PBEsol calculations in GPAW locate the biaxial strain in the (001) plane that gives ZrTiO4 (Pmn2_1) a minimum direct gap of 3.869 eV, within 0.030 eV. The available runs cover -2, -1, 0, +1 and +2 % and no settings in between.

The first run, at 0 %, gives 3.387 eV. That lies below the target. One run cannot show which way to move, so the next run goes to +1 % and gives 3.352 eV. That moves away from the target, so we switch to -1 % on the other side and get 3.423 eV. The step helps but does not reach the target. The next run, at -2 %, gives 3.849 eV. That meets the target of 3.869 eV within the tolerance, and the search stops.

All runs described so far appear in the table below in the order they were made.

| strain (%) | minimum direct gap (eV) |
|---|---|
| 0 | 3.387 |
| 1 | 3.352 |
| -1 | 3.423 |
| -2 | 3.849 |